### Which pressure gives As3Se2S (P-3m1) the wanted mean nearest-neighbour distance

The question here is which pressure brings the mean nearest-neighbour distance of As3Se2S (P-3m1) to 2.6115 Å, within 0.0070 Å. I ran LDA in SIESTA to find it. The available runs cover 0, 5, 10, 15 and 20 GPa and nothing in between.

My first calculation is at 0 GPa. It gives 2.7182 Å. At this point the value was too high, and it is known that pressure usually brings the atoms closer together. Following that, I tried 5 GPa, which gave 2.6715 Å. From a straight line through the last two runs I expect the target near 11.4 GPa, so I go to 10 GPa, the closest available. The result is 2.6357 Å. Drawing a straight line through the last two results puts the target at about 13.4 GPa. At 15 GPa, the nearest setting I can use, the result is 2.6069 Å. That is close enough, so no further runs were needed.

The table below gives every run, in the order in which I ran them.

```
pressure (GPa)  mean nearest-neighbour distance (Å)
0                                            2.7182
5                                            2.6715
10                                           2.6357
15                                           2.6069
```